### Selecting from crystals that contain tellurium by band gap

The workflow calculates the band gap of 13 crystals that contain tellurium, one at a time. It stops when a result lies within 0.080 eV of 2.052 eV. The calculations use PBE in Elk 10.4.9. Structure relaxation was done in a separate step with PBEsol.

The mean atomic mass of every candidate is already known and is listed below.

```json
[
  {"candidate": "FeTeSe (Pmn2_1)", "mean atomic mass (u)": 87.5},
  {"candidate": "GeSn2Te3 (P-3m1)", "mean atomic mass (u)": 115.5},
  {"candidate": "RbKTe (half-Heusler)", "mean atomic mass (u)": 84.1},
  {"candidate": "Cd4Te3Se (P-4m2)", "mean atomic mass (u)": 113.9},
  {"candidate": "GaCuTe2 (P4/mmm)", "mean atomic mass (u)": 97.1},
  {"candidate": "Rb2Te (antifluorite)", "mean atomic mass (u)": 99.5},
  {"candidate": "Sr2TeSe (P4/mmm)", "mean atomic mass (u)": 95.5},
  {"candidate": "MgHgTeSe (P4/mmm)", "mean atomic mass (u)": 107.9},
  {"candidate": "MgCdTe2 (I-42d)", "mean atomic mass (u)": 98.0},
  {"candidate": "HgPbTeS (P4/mmm)", "mean atomic mass (u)": 141.9},
  {"candidate": "Mg4Te3Se (P-4m2)", "mean atomic mass (u)": 69.9},
  {"candidate": "HgGeTeS (P4/mmm)", "mean atomic mass (u)": 108.2},
  {"candidate": "SrTe (rock salt)", "mean atomic mass (u)": 107.6}
]
```

Earlier results for crystals that contain tellurium show that those with a higher mean atomic mass mostly have a smaller band gap. This guides the choice of candidates.

The first calculation is for GeSn2Te3. The band gap is 0.000 eV. The value is too low. RbKTe is calculated next, because its mean atomic mass of 84.1 u is lower. The result is 2.103 eV. This crystal is the one that was looked for. The search ends here.